Tuning the mean nearest-neighbour distance of ZrHfS4 (P-3m1) by biaxial strain in the (0001) plane

To find the biaxial strain in the (0001) plane that brings the mean nearest-neighbour distance of ZrHfS4 (P-3m1) to 2.5349 Å (within 0.0010 Å), a series of LDA calculations was run in VASP. Only the following settings can be checked: -1.6, -0.8, 0, +0.8 and +1.6 %.

The first run, at +0.8 %, gives 2.5296 Å.

At this stage the value is too low. Given that stretching a crystal usually moves its atoms apart, +1.6 % is the setting to try. It returns 2.5353 Å.

The result meets the target (2.5349 Å) within tolerance. Search complete.